### Finding the pressure that gives LiAuO (Fddd) a target density

For LiAuO (Fddd), the density should come to 9.1 g/cm³, within 0.1 g/cm³. Calculations with PBE in SIESTA determine the pressure needed. Calculations are available only at the following settings: 0, 5, 10, 15 and 20 GPa.

The search begins at 15 GPa, with a result of 10.6 g/cm³. The value so far is too high. Since pressure raises the density, the next run moves to 10 GPa, which gives 10.2 g/cm³. The linear estimate from the last two runs is about -3.7 GPa. We take 0 GPa, the nearest setting available, and obtain 9.1 g/cm³. That falls within the tolerance, which ends the search. It took three runs in total.

The runs described above are gathered here, with the earliest first.

```
pressure (GPa)  density (g/cm³)
15                         10.6
10                         10.2
0                           9.1
```